# Which of the crystals that contain gallium has the bulk modulus we want?

Using SevenNet-l3i5 in SevenNet, I calculate the bulk modulus of 12 crystals that contain gallium one by one until one comes to 184 GPa, within 6 GPa.

Before starting, I list the formation energy of the candidates, which earlier calculations have already provided.

```
candidate    structure  formation energy (eV/atom)
Ga2InAs2P         P3m1                      −0.289
Sc4AlGa3O12         R3                      −2.771
ScAlGa2N4           Cm                      −0.787
GaBAsN            P3m1                      −0.188
GaCdSbSe           R3m                      −0.392
GaInCd2O5     P6_3/mmc                      −1.374
AlGaBi2           P3m1                       0.055
Al3Ga3AsP5          Cm                      −0.515
GaAgO2            R-3m                      −1.236
GaIn2Te2Se        P3m1                      −0.318
AlGa2In2Sb5       Imm2                      −0.134
Al2Ga3As4P         R3m                      −0.426
```

I choose the candidates using a trend from earlier results: among crystals that contain gallium, the bulk modulus is mostly lower where the formation energy is higher. I begin the search with Al2Ga3As4P and obtain 63 GPa. This is too low, so I take a crystal with a lower formation energy next: GaInCd2O5, whose formation energy is −1.374 eV/atom. It gives 130 GPa. I need a higher value, so I go to a crystal with a lower formation energy. For Sc4AlGa3O12, with −2.771 eV/atom, I get 185 GPa. It matches the target of 184 GPa within the tolerance, so this is the crystal I was looking for.